Using PBE+D3(BJ) in VASP 6.6.1, we look for the biaxial strain in the (001) plane at which the volume per atom of Mo4Te2Se3S3 (Pm) comes to 19.2 Å³, with a tolerance of 0.1 Å³. For this question, the available settings are -3, -2, -1 and 0 %, and we cannot compute any values in between.

We begin with a run at -1 %, which gives 19.5 Å³.

The current value is too high, and stretching a crystal usually gives it more volume. The next setting is therefore -2 %. It returns 19.2 Å³. This lies within the tolerance of the target, so the search ends after two runs.